# Searching crystals that contain zinc for a specified band gap

Which of 15 crystals that contain zinc has a band gap of 1.835 eV, within 0.100 eV, is determined by calculating the band gap of one candidate at a time with vdW-DF in SIESTA. Before these calculations, all structures were relaxed with PBE. The table below gives the known mean atomic mass of every candidate.

| candidate | structure | mean atomic mass (u) |
|---|---|---|
| Y4MgZnSe8 | F-43m | 76.93 |
| MgZnTe2 | Pmn2_1 | 86.22 |
| Mg9Zn2CdO12 | C2/m | 27.25 |
| MgZn2CdS4 | P-42m | 49.46 |
| MgZn5O6 | P3m1 | 37.27 |
| MgZn2CdSe2S2 | P-42m | 61.19 |
| MgZn2CdSe2S2 | Cmm2 | 61.19 |
| Zn3Ge3P4Br4 | Imm2 | 61.25 |
| Mg9ZnCd2O12 | C2/m | 29.21 |
| Zn3Ge3P4I4 | Imm2 | 74.68 |
| MgZn2O3 | Imm2 | 33.84 |
| TiZnO3 | R-3 | 32.25 |
| HfZnCu2O4 | P-3m1 | 54.37 |
| ZnSiO3 | R-3 | 28.29 |
| Zn3Ge3P4Cl4 | Imm2 | 48.55 |

Within crystals that contain zinc, earlier results associate a higher mean atomic mass mostly with a smaller band gap, which guides the choice. ZnSiO3 is calculated first. Its band gap is 3.914 eV. This is above the target, so a crystal with a higher mean atomic mass is taken next: MgZn2CdSe2S2 (P-42m), with a mean atomic mass of 61.19 u. It gives 1.724 eV. Since the value falls short of the target, the search moves to a lower mean atomic mass and takes HfZnCu2O4 (54.37 u). Its result is 0.000 eV. Against the rule of thumb, HfZnCu2O4 lies further from the target than the previous candidate. The mean atomic mass is therefore not the only factor, and the search goes on. Since the value falls short of the target, the search moves to a lower mean atomic mass and takes Mg9ZnCd2O12 (29.21 u). Its result is 2.665 eV. A linear estimate from the last two results puts the target near a mean atomic mass of 37.05 u. The nearest remaining candidate is MgZn5O6 (37.27 u), which yields 1.375 eV. Joining the two latest results by a straight line gives a mean atomic mass of roughly 34.40 u for the target. Among those left, MgZn2O3, with 33.84 u, lies nearest. Its result is 1.819 eV. This lies within the tolerance, which identifies this crystal as the one sought.